Using SIESTA 5.4.2 with PW91, we calculate the mean nearest-neighbour distance of one candidate at a time until one of the 12 crystals that contain phosphorus comes within 0.0500 Å of 2.4362 Å.

The mean atomic mass of all candidates is known beforehand and is given in the table.

```
candidate   structure  mean atomic mass (u)
BaHfPCl           R3m                    96
BaZrPCl           R3m                    74
BaTiPCl           R3m                    63
NbPO5          P4/nmm                    29
Zn2HgSn3P6      P-4m2                    73
LiMnPO4          Fdd2                    22
ZrHfCoP        P2_1/m                    90
In2SbP            R3m                    96
GaInP2            R3m                    62
GaPO4             I-4                    27
MgSiP2          I-42d                    29
MgCuPCl          Pmm2                    39
```

Among crystals that contain phosphorus, a higher mean atomic mass has mostly gone with a larger mean nearest-neighbour distance in earlier results. This tells us where to look first.

We begin with MgSiP2, which gives 2.3541 Å. That is too low, so we turn to a crystal with a higher mean atomic mass: MgCuPCl, with 39 u. It gives 2.3588 Å. The result is below the target, so the next candidate should have a higher mean atomic mass. We take GaInP2, whose mean atomic mass is 62 u, and get 2.4499 Å. This crystal is the one we were looking for, since its result lies within the tolerance of the target.